Target: a volume per atom of 11.679 Å³ for MnCo3 (P4/mmm), within 0.010 Å³. Setting to vary: biaxial strain in the (001) plane. Each value is calculated with MACE-MPA-0 in MACE. The setting is limited to a fixed set. It can take -2, -1, 0, +1 and +2 %, and nothing in between.

The first run is at 0 %. It gives 11.507 Å³.

We try +2 % next, because the value is too low and stretching a crystal usually gives it more volume. The run gives 11.675 Å³. This meets the target of 11.679 Å³. The search took two runs.